Which of 9 crystals that contain silicon has a density of 7.102 g/cm³, within 0.200 g/cm³? We calculate the density for one candidate at a time with PBEsol in CP2K. Each candidate's mean atomic mass is known in advance, as the following table shows.

| candidate | structure | mean atomic mass (u) |
|---|---|---|
| GeSiC2 | P3m1 | 31.2 |
| SiSnSe | P4/nmm | 75.3 |
| SiPb2 | Imm2 | 147.5 |
| MoSiGe | Cmmm | 65.6 |
| TiSi3O8 | P3 | 21.7 |
| LaNbSi2O8 | I-4m2 | 34.7 |
| Ti2SiGe | C222 | 49.1 |
| SiC3 | P3m1 | 16.0 |
| HfSi2C3 | P6_3mc | 45.1 |

Among crystals that contain silicon, earlier results indicate that the mean atomic mass and the density tend to rise together. This is used to guide the choice.

We begin with GeSiC2, whose density comes out as 4.408 g/cm³. That is too low, so we turn to a crystal with a higher mean atomic mass: SiSnSe, whose mean atomic mass is 75.3 u. It gives 5.586 g/cm³. A linear estimate from the last two results points to a mean atomic mass near 132.1 u. The nearest remaining candidate is SiPb2, at 147.5 u, which yields 7.226 g/cm³. It therefore matches the target of 7.102 g/cm³, and the search is complete.